# Looking through crystals of three elements for a target minimum direct gap

Finding which of the 8 crystals of three elements has a minimum direct gap of 3.9 eV, within 0.2 eV, meant calculating the candidates one after the other, which I did with HSE06@PBE in GPAW. The geometries come from an earlier relaxation with r2SCAN, not from these calculations.

For every candidate the mean atomic mass was already available, as the table below shows.

\begin{tabular}{lr}
\hline
candidate & mean atomic mass (u) \\
\hline
ZrGe2O6 (Immm) & 36.94 \\
CsTlF3 (Fm-3m) & 78.86 \\
Pb8Se5S3 (Pmmm) & 134.29 \\
Zr2Al2O7 (C2/m) & 31.67 \\
MoTeO6 (P4/mbm) & 39.94 \\
AlGa4As5 (I-4) & 68.05 \\
Rb4SiO4 (P-1) & 48.22 \\
AlPO4 (P2\_1) & 20.33 \\
\hline
\end{tabular}

The choice was guided by earlier results for crystals of three elements, where those with a higher mean atomic mass mostly have a smaller minimum direct gap.

For Pb8Se5S3, the first one I calculated, the result was 0.6 eV. That is too low, so next I took a crystal with a lower mean atomic mass: CsTlF3, whose mean atomic mass is 78.86 u. It gave 3.8 eV. That makes this crystal the one being looked for, and the search stops here.